Calculations with r2SCAN in VASP 6.6.1 serve to find the pressure that brings the lattice parameter c of WMoN (R3m) to 15.063 Å, to within 0.004 Å. Calculations are available only at 0, 1.5, 3, 4.5 and 6 GPa, so the answer must be chosen from these settings.

In the first run, at 0 GPa, the value obtained is 15.103 Å. It is known that pressure usually shortens the lattice parameters. The present value is too high, so the search moves to 3 GPa and obtains 15.062 Å. This agrees with the target of 15.063 Å within the tolerance, so the search ends after two runs.